**Search over biaxial strain in the (001) plane for a chosen density of CrMoN2 (Pmm2)**

For CrMoN2 (Pmm2), the biaxial strain in the (001) plane is varied until the density reaches 8.03 g/cm³ within 0.01 g/cm³. All runs use PBE in VASP 6.6.1. Only the settings -1.5, -1, -0.5 and 0 % are supported for runs.

The initial run is made at 0 % and gives 7.95 g/cm³. The result is too low, and because stretching a crystal usually lowers its density, the search moves to -1 %. This run gives 8.07 g/cm³. A straight line through the last two runs reaches the target at about -0.67 %. The nearest available setting is -0.5 %, which gives 8.01 g/cm³. Between -1 % and -0.5 % the result passes the target of 8.03 g/cm³, but both values stay outside the tolerance and no further setting is available. The best result is 8.01 g/cm³, at -0.5 %. A straight line through the two results reaches the target at about -0.67 %.